### Screening crystals of space group C2/c for a wanted value of density

I want to find, among 14 crystals of space group C2/c, one with a density of 8.0 g/cm³ within 0.2 g/cm³. Each candidate is calculated separately with MACE-MPA-0 in MACE 0.3.16.

Known in advance is the mean atomic mass of each candidate, as follows.

```
candidate,mean atomic mass (u)
Na2GeO2,30.12
NaGaGe2O6,33.40
CO2,14.67
BaNaCuO2,51.17
LiZn2O3,30.95
Si2SnO6,30.10
SrCuPbO3,67.73
Li2PdO2,30.46
SiGe2SnO8,35.00
LuTaO4,69.99
Ag2PbO2,90.99
ScNbO4,33.64
GeO2,34.88
ZnP2O6,24.81
```

Earlier results for crystals of space group C2/c show that those with a higher mean atomic mass mostly have a higher density. I use this to choose the next candidate.

The first candidate is BaNaCuO2. Its density is 4.7 g/cm³. Too low. I move to a higher mean atomic mass and choose Ag2PbO2 (90.99 u), which gives 8.0 g/cm³. With this I have found the crystal for the target of 8.0 g/cm³ after two runs.